The aim is a maximum zone-centre vibration frequency of 169 cm⁻¹ (tolerance 2 cm⁻¹) for CdSe (zinc blende), to be reached by varying the share of Se replaced by Te. Calculations use SevenNet-0 in SevenNet 0.13.0. Calculations are available only at 0, 25, 50, 75 and 100 %.

We start at 25 % and obtain 160 cm⁻¹. The value is too low. To learn which way to move, a second run at 0 % is made, giving 168 cm⁻¹. This value falls inside the tolerance, which concludes the search.